**Tuning the density of CdCu2SnO4 (C2/m) by biaxial strain in the (001) plane**

The biaxial strain in the (001) plane is sought at which CdCu2SnO4 (C2/m) has a density of 6.107 g/cm³, with a tolerance of 0.008 g/cm³. Calculations with PBE+U+D3(BJ) in SIESTA decide the question. Only the settings -1.5, -0.75, 0, +0.75 and +1.5 % can be computed.

A first calculation at 0 % returns 6.085 g/cm³. The current result is too low, and stretching a crystal usually lowers its density. The search therefore moves to -1.5 %. Result: 6.171 g/cm³. Since the target is bracketed by the runs at -1.5 % and 0 %, an intermediate setting, -0.75 %, is tried next. It gives 6.126 g/cm³. The search ends without a setting within the tolerance. The neighbouring settings -0.75 % and 0 % give results on either side of 6.107 g/cm³. The nearest result is that of -0.75 %, 6.126 g/cm³. A straight line between the two results gives the target at approximately -0.40 %.